Using Vashishta in LAMMPS, I look for the pressure at which the volume per atom of SiC (wurtzite) equals 9.62 Å³, within 0.03 Å³. Keep in mind that the calculations cover just 0, 5, 10, 15 and 20 GPa. Values in between were not computed.

At 0 GPa, the first result is 10.17 Å³. The current result is too high. I use the fact that pressure lowers the volume per atom to choose the side, and run 10 GPa. The result is 9.80 Å³. Drawing a straight line through the last two results, I expect the target near 14.9 GPa. I run the closest available setting, 15 GPa, and get 9.64 Å³. That is within the tolerance, which ends the search.